Using PBE in GPAW 26.7.0, we search for the share of In replaced by Sn at which In (bcc) has a volume per atom of 27.400 Å³, to within 0.009 Å³. Calculations are available only at 0, 25, 50 and 100 %.

We begin at 50 %, which gives 27.426 Å³. Since the result exceeds the target and the direction of change is not yet known, a second run follows at 0 %, yielding 27.635 Å³.

The direction of the last step was wrong. The run at 100 %, on the opposite side, yields 27.403 Å³. With this, the search for 27.400 Å³ is complete after three runs.